# Longitudinal speed of sound of crystals that contain tantalum: selection of a candidate

This section searches 11 crystals that contain tantalum for a longitudinal speed of sound of 5.5 km/s, with a tolerance of 0.1 km/s. The longitudinal speed of sound of each candidate is computed in turn with MACE 0.3.16 at the MACE-MPA-0 level.

The following table gives the volume per atom of every candidate. These values come from earlier calculations.

| candidate | structure | volume per atom (Å³) |
|---|---|---|
| Zr2HfTaN4 | P-6m2 | 11.626 |
| TiTaSi2 | Immm | 15.100 |
| TaWSb2 | P-6m2 | 20.317 |
| NaTa2O6 | Fd-3m | 16.718 |
| TaSiSb | P4/nmm | 18.293 |
| ZrTaNb4N6 | P3m1 | 11.127 |
| HfTa2NbO8 | Imm2 | 12.283 |
| Zr2HfTa5Si4 | Cmm2 | 17.198 |
| TaP4 | P4/mmm | 16.762 |
| TaVCN | P3m1 | 10.231 |
| TaNbCN | P-6 | 11.817 |

Among crystals that contain tantalum, a larger volume per atom has mostly gone together with a lower longitudinal speed of sound in earlier results, and the choice was made accordingly. The first calculation is for Zr2HfTa5Si4 and gives 5.3 km/s. Because the result is too low, NaTa2O6 is calculated next, as its volume per atom of 16.718 Å³ is smaller. It gives 5.5 km/s. The result matches the target of 5.5 km/s, so this is the crystal sought. The search took two runs.